### Target transverse strain for AuHgSn8 (C222): search over strain along [100] under uniaxial stress

The question for AuHgSn8 (C222) is which strain along [100] under uniaxial stress gives a transverse strain of -0.258 % within 0.050 %. Runs with PBE in VASP 6.6.1 settle it. Calculations can be done at -1.6, -0.8, +0.8 and +1.6 % only, which sets the resolution of the answer.

The search begins at -1.6 %, which gives 0.563 %. The value so far is too high. Since a crystal that is stretched in one direction usually shrinks across it, the next run moves to +0.8 %. It gives -0.269 %. The result is close enough to -0.258 %, and no further runs are needed. By interpolation, the setting for exactly -0.258 % lies near +0.768 %.